To find a crystal among 15 crystals of space group R3m with a mean nearest-neighbour distance of 2.795 Å (within 0.040 Å), I calculated candidates one at a time using PBEsol in GPAW 26.7.0. Below is the mean atomic mass of each candidate, which is known in advance.

```
candidate    mean atomic mass (u)
Si4GeC5                      24.5
FePO3                        27.0
CdSnSb2                     118.7
AgBiS2                       95.2
NiCu2Ag3Sn2                  93.4
SiGe3                        61.5
RbIO3                        52.1
In2SbAs                     106.6
LiBiTe2                     117.8
InBP2                        46.9
GaMo2C                       68.4
GaInSb2                     107.0
MgGeSeS                      52.0
AgHgBr2                     117.1
ZnGeAsP                      61.0
```

For crystals of space group R3m, earlier results suggest that a higher mean atomic mass usually comes with a larger mean nearest-neighbour distance, so the choice follows that trend.

For ZnGeAsP, the first candidate, the calculation gives 2.347 Å. Too low. Moving to a higher mean atomic mass, the next candidate is In2SbAs at 106.6 u, giving 2.679 Å. With the last result too low, AgHgBr2 follows (mean atomic mass 117.1 u, which is higher), and it gives 2.713 Å. To bring the value up, CdSnSb2 is next, as its mean atomic mass is higher (118.7 u). The result is 2.773 Å. It falls within the tolerance, so the crystal has been found.